Which of these 9 crystals that contain oxygen has a band gap of 4.465 eV, give or take 0.200 eV? One candidate at a time, LDA calculations in CP2K 2026.2 answer that. For the structures themselves, a prior relaxation with r2SCAN+D3(BJ) was used. For all candidates, the mean atomic mass is known beforehand:

```
candidate,mean atomic mass (u)
Hg2SO4 (P2/c),71.03
ScHO2 (Cmc2_1),19.49
GaCuO2 (I4mm),41.32
MgSn5O6 (P4mm),59.49
Ge2H2O3 (R-3),27.90
Al2Ge4O11 (P-1),30.62
MgGeO3 (R-3),28.99
Bi2O3 (Fd-3m),93.19
ZnCdSnO3 (P4mm),57.42
```

Going by earlier results for crystals that contain oxygen, those with a higher mean atomic mass mostly have a smaller band gap. This guides which one to try.

The first candidate is MgGeO3, and its band gap comes out as 3.959 eV.

With the last result too low, ScHO2 follows (mean atomic mass 19.49 u, which is lower), and it gives 4.343 eV.

This crystal matches 4.465 eV within tolerance, which ends the search.